This section looks for a crystal among 15 point defects in crystals that contain sulfur whose change in volume per atom is −0.897 %, within 0.100 %. Candidates are calculated one after another with PBE+D3(BJ) in VASP.

From earlier calculations, the candidates have the following values of the distance to the site's neighbours.

<table>
<tr><th>candidate</th><th>crystal structure</th><th>defect</th><th>mean distance to neighbours (Å)</th></tr>
<tr><td>ZrHfTeSeS2</td><td>Pm</td><td>Cl-doped, cell of 24 atoms</td><td>2.6772</td></tr>
<tr><td>TiMoS4</td><td>P-6m2</td><td>Hf-doped, cell of 24 atoms</td><td>2.4850</td></tr>
<tr><td>Ga4In2Se3S3</td><td>Cm</td><td>12.5% Si</td><td>2.3375</td></tr>
<tr><td>AlPS4</td><td>P-42c</td><td>Sn-doped, cell of 24 atoms</td><td>2.5945</td></tr>
<tr><td>WMo3S8</td><td>Pmm2</td><td>Se-doped, cell of 24 atoms</td><td>2.5232</td></tr>
<tr><td>NbSnSe2S2</td><td>P2/m</td><td>N-doped, cell of 24 atoms</td><td>2.1048</td></tr>
<tr><td>WS2</td><td>P6_3/mmc</td><td>P-doped, +2% biaxial strain in the (0001) plane, cell of 24 atoms</td><td>2.4264</td></tr>
<tr><td>TaWSe2S2</td><td>P-6m2</td><td>12.5% As</td><td>2.5973</td></tr>
<tr><td>HfTiS4</td><td>P-3m1</td><td>25% Sb</td><td>2.5703</td></tr>
<tr><td>W2Mo2SeS7</td><td>Cm</td><td>P-doped, cell of 24 atoms</td><td>2.4133</td></tr>
<tr><td>Pt2TeSeS2</td><td>Pm</td><td>I-doped, cell of 24 atoms</td><td>2.7326</td></tr>
<tr><td>TaMoS4</td><td>Pmmn</td><td>As-doped, cell of 24 atoms</td><td>2.6141</td></tr>
<tr><td>VWS4</td><td>P-6m2</td><td>I-doped, cell of 24 atoms</td><td>2.7412</td></tr>
<tr><td>ReW3S8</td><td>Pmm2</td><td>12.5% Cl</td><td>2.6912</td></tr>
<tr><td>WMoSeS3</td><td>P3m1</td><td>Bi-doped, cell of 24 atoms</td><td>2.8699</td></tr>
</table>

Earlier results for point defects in crystals that contain sulfur show that those with a larger distance to the site's neighbours mostly have a larger change in volume per atom. This guides the choice of candidates.

1. A first calculation for TaWSe2S2 with 12.5% As yields a change in volume per atom of 0.321 %.
2. Too high. The search turns to P-doped W2Mo2SeS7, whose distance to the site's neighbours of 2.4133 Å is smaller, and finds −0.774 %.
3. Since the value is above the target, a candidate with a smaller distance to the site's neighbours is chosen: Ga4In2Se3S3 with 12.5% Si, at 2.3375 Å. Its result is −0.181 %.
4. The result for Ga4In2Se3S3 with 12.5% Si moved away from the target, against the rule of thumb, so distance to the site's neighbours is not all that counts. The search goes on. Since the value is above the target, a candidate with a smaller distance to the site's neighbours is chosen: N-doped NbSnSe2S2, at 2.1048 Å. Its result is −0.926 %.

This is the crystal that was looked for, so the search ends here.